Identification of a crystal with the required minimum direct gap among crystals that contain phosphorus

From 14 crystals that contain phosphorus, a crystal with a minimum direct gap of 0.69 eV, within 0.07 eV, is to be found. Candidates are calculated singly with G0W0@PBE in VASP. The calculations were based on structures previously relaxed with r2SCAN.

Each candidate is listed below together with its known mean atomic mass.

| candidate | structure | mean atomic mass (u) |
|---|---|---|
| AlIn3P4 | Cm | 61.9 |
| AlIn2AsP2 | P3m1 | 65.6 |
| Ga2AsP | Pmn2_1 | 61.3 |
| Li3P | P6_3/mmc | 12.9 |
| AlIn2P3 | P3m1 | 58.3 |
| RuP2 | Pnnm | 54.3 |
| BP | wurtzite | 20.9 |
| Al4AsP3 | Amm2 | 34.5 |
| AlGa3SbP3 | Pmm2 | 56.4 |
| In3AsP2 | Imm2 | 80.2 |
| AlIn2P3 | I-4m2 | 58.3 |
| Al2Ga2SbP3 | Pm | 51.0 |
| AlGa2InP4 | Cm | 50.6 |
| AlIn2As2P | Imm2 | 72.9 |

Earlier results for crystals that contain phosphorus show that those with a higher mean atomic mass mostly have a smaller minimum direct gap. This is used to guide the choice of candidates.

1. The first candidate is AlIn2As2P, with a minimum direct gap of 1.20 eV.
2. The result is too high. In3AsP2, whose mean atomic mass is higher at 80.2 u, follows and gives 0.73 eV.

The search among the crystals ends here, since this one fulfils the condition.